The task is to determine the biaxial strain in the (001) plane that brings the strain normal to the plane of TiNbSbO6 (P-1) to 0.30 % ± 0.06 %, by calculations with PET-MAD-S 1.6 in UPET. Calculations are available only at -1, -0.5, +0.5 and +1 %.

At +1 %, the starting point, the result is −0.63 %. So far the result is too low. It is known that a crystal that is stretched in a plane usually gets thinner across it. The search therefore moves to +0.5 %, which gives −0.31 %. The last two runs, joined by a straight line, meet the target near −0.45 %. Of the available settings, −0.5 % is closest. It gives 0.33 %. With the target at 0.30 %, the result falls within the tolerance. The search therefore stops.